What we set out to find was the strain along [1-100] under uniaxial stress that brought the band gap of W4Te7Se (P3m1) to 0.39 eV within 0.01 eV, using rev-vdW-DF2 calculations in CP2K. Only the settings -3, -2, -1 and 0 % are admissible for the calculations.

We started at 0 % and got 0.33 eV.

That first run, at the outermost setting, gave a value that was too low. Nothing lay past it, so we went the other way to -2 %, and the result was 0.39 eV. This result was close enough to the target of 0.39 eV, and the search ended after two runs.